For CeO2 (fluorite), we are looking for the pressure that gives a density of 7.238 g/cm³ within 0.010 g/cm³. Each run is a SevenNet-l3i5 calculation in SevenNet 0.13.0. We can carry out the calculations at 0, 2, 4 and 6 GPa, and at no other settings.

We started at 0 GPa and got 7.006 g/cm³. Our current value is too low, and pressure raises the density. That tells us which side to search, so the next setting was 2 GPa, giving 7.086 g/cm³. A straight line through the last two runs reaches the target at about 5.8 GPa. The nearest setting we can use is 6 GPa, which gives 7.239 g/cm³. That result falls inside the tolerance, which completes the search.

The table below lists every run described above, in the order in which it was done.

```
pressure (GPa)  density (g/cm³)
0                         7.006
2                         7.086
6                         7.239
```